The task is to find which of 12 crystals that contain aluminium has a minimum direct gap of 2.284 eV, within 0.100 eV. We calculate the minimum direct gap one candidate at a time with LDA in CP2K 2026.2. We relax all structures with PBE+D3(BJ) before these calculations. Each candidate's mean atomic mass is already known and appears below.

```
candidate           mean atomic mass (u)
AlB7P8 (Imm2)                       21.9
AlB3N4 (C2/m)                       14.4
AlB5N6 (Amm2)                       13.8
AlB7N8 (Amm2)                       13.4
AlB7N8 (Imm2)                       13.4
AlB3N4 (P-6m2)                      14.4
Al2SeS (P3m1)                       41.2
AlB7N8 (Cm)                         13.4
Al3Ga5Se6S2 (P3m1)                  60.5
Al3InB4N8 (Pmm2)                    21.9
AlGaIn4Se3S3 (Cm)                   74.1
AlB5N6 (R32)                        13.8
```

Within crystals that contain aluminium, a higher mean atomic mass mostly means a smaller minimum direct gap, as earlier results show. This trend steers the selection.

1. Starting with AlB7N8 (Imm2), we obtain 2.655 eV.
2. The result exceeds the target. We move to a higher mean atomic mass and take AlB7P8 (21.9 u), which yields 0.697 eV.
3. Below target. Next comes AlB5N6 (Amm2), with a lower mean atomic mass (13.8 u), and the result is 3.075 eV.
4. That is too high, so the next candidate has a higher mean atomic mass: AlB3N4 (C2/m), at 14.4 u. It gives 2.292 eV.

That result matches the target within the tolerance, and this crystal is the one the search looks for.